### Which strain along [100] under uniaxial stress gives GaIn7Te4Se4 (Pm) the density I want

The question here is which strain along [100] under uniaxial stress gives GaIn7Te4Se4 (Pm) a density of 5.423 g/cm³, within 0.004 g/cm³. I calculated it with rev-vdW-DF2 in VASP 6.6.1. Runs are possible at -2, -1, 0, +1 and +2 % and at no other settings.

First run: -2 %, result 5.485 g/cm³. The result so far is too high. Since stretching a crystal usually lowers its density, I moved to -1 %, which gives 5.465 g/cm³. By a straight line through the two latest results the target lies at about +1.1 %. At +1 %, the closest available, I get 5.423 g/cm³. This meets the target of 5.423 g/cm³ within the tolerance, and I stopped after three runs.

For reference, I have collected all of these runs below in the order I ran them.

```json
[
  {"strain (%)": -2, "density (g/cm³)": 5.485},
  {"strain (%)": -1, "density (g/cm³)": 5.465},
  {"strain (%)": 1, "density (g/cm³)": 5.423}
]
```